### Search over strain along [0001] under uniaxial stress for the wanted volume per atom of GaN (wurtzite)

The question for GaN (wurtzite) is at which strain along [0001] under uniaxial stress its volume per atom reaches 11.29 Å³, within 0.01 Å³. We are answering it with PBEsol calculations in VASP 6.6.1. The available settings are -3, -2, -1 and 0 %, and nothing in between can be run.

At 0 %, the starting point, the result is 11.36 Å³. Our current value is too high, and stretching a crystal usually gives it more volume. That tells us which side to search, so the next setting was -2 %, giving 11.22 Å³. Following a straight line through the last two runs, the target should be near -1.0 %. At -1 %, the nearest setting available, we get 11.29 Å³. This meets the target of 11.29 Å³ within the tolerance, and the search is finished.